# Search over strain along [111] under uniaxial stress for a wanted mean nearest-neighbour distance of Si (diamond)

The question was at which strain along [111] under uniaxial stress the mean nearest-neighbour distance of Si (diamond) reaches 2.3551 Å, within 0.0006 Å. It was answered by calculations with PBEsol in Quantum ESPRESSO 7.5. Runs can only be carried out at the following settings: -0.75, 0, +0.75 and +1.5 %.

First, a run at 0 % was made, giving 2.3518 Å. It is known that stretching a crystal usually moves its atoms apart. With the current value too low, the search was therefore moved to +0.75 %, where 2.3534 Å was found. A linear estimate from the last two runs puts the target at about +1.55 %, so the nearest setting available, +1.5 %, was used next. It gave 2.3550 Å. The search was finished after three runs: at +1.5 %, 2.3550 Å was obtained, which meets the target of 2.3551 Å.

All runs described above are listed below in the order in which they were made.

```
strain (%)  mean nearest-neighbour distance (Å)
0                                        2.3518
0.75                                     2.3534
1.5                                      2.3550
```